**Selection of crystals of space group P-43m by electronic permittivity**

The search looked for an electronic permittivity of 9.202, within 0.200, among 12 crystals of space group P-43m. Each candidate was calculated in turn in the unnamed plane-wave code at the PBE level.

Values of band gap from earlier calculations were available for all candidates and are given below.

| candidate | band gap (eV) |
|---|---|
| Na3CuI4 | 2.1 |
| Be4Se3S | 2.6 |
| NbCu3Se4 | 1.4 |
| VCu3S4 | 1.0 |
| Al3BP4 | 1.0 |
| NbCu3S4 | 1.7 |
| Mg3ZnSe4 | 2.1 |
| Y3ZnTlP4 | 1.1 |
| Be4SeS3 | 2.7 |
| Na3CuCl4 | 1.8 |
| Na3CuBr4 | 1.7 |
| TaCu3S4 | 1.9 |

Among crystals of space group P-43m, a larger band gap had mostly gone with a lower electronic permittivity in earlier results. The choice was guided by this. NbCu3S4 was calculated first. Its electronic permittivity was 6.354. A candidate with a smaller band gap was needed because the result was too low. Al3BP4, with 1.0 eV, gave 9.248. The crystal therefore met the requirement, and the search stopped here.